Finding the pressure that gives WMo2N3 (P6_3/mmc) a chosen mean nearest-neighbour distance

What pressure gives WMo2N3 (P6_3/mmc) a mean nearest-neighbour distance of 2.161 Å, within 0.001 Å? PBE calculations in CP2K 2026.2 provide the answer. The choice is limited to 0, 2.5, 5 and 7.5 GPa, since runs are possible only there.

Starting at 0 GPa, the value is 2.170 Å. So far the result is too high, and pressure usually brings the atoms closer together. The search therefore continues with 2.5 GPa, giving 2.166 Å. Through the last two results, a straight line meets the target at about 5.6 GPa, so the next run is at 5 GPa. It gives 2.161 Å. The search therefore ends, since the result is within the tolerance.

All runs described above are collected here in order.

| pressure (GPa) | mean nearest-neighbour distance (Å) |
|---|---|
| 0 | 2.170 |
| 2.5 | 2.166 |
| 5 | 2.161 |